Choice of share of Nb replaced by As for a target density of states near the Fermi level in Nb (bcc)

Task: find the share of Nb replaced by As that brings the density of states near the Fermi level of Nb (bcc) to 0.63 states/eV per atom (tolerance 0.04 states/eV per atom). Method: r2SCAN, program: VASP. Only the following settings are available for calculation: 0, 3.12, 6.25 and 12.5 %.

At 6.25 %, the first run yields 1.10 states/eV per atom.

Too high, direction unknown. Second run at 12.5 %: 0.64 states/eV per atom.

The tolerance is met, so no further run is needed.